This section looks for the biaxial strain in the (001) plane that brings the volume per atom of Ta2CoO6 (C2/m) to 12.51 Å³ within 0.02 Å³. Each run is a CHGNet 0.3.0 calculation in the chgnet package. You can pick from -2.4, -1.6, -0.8 and 0 %, and no other settings are possible for the runs.

Starting at −2.4 %, we obtain 12.31 Å³.

A value that is too low has to be corrected, and because stretching a crystal usually gives it more volume, the correction means going to −0.8 %. That run gives 12.52 Å³. That falls within the tolerance, so the search is finished.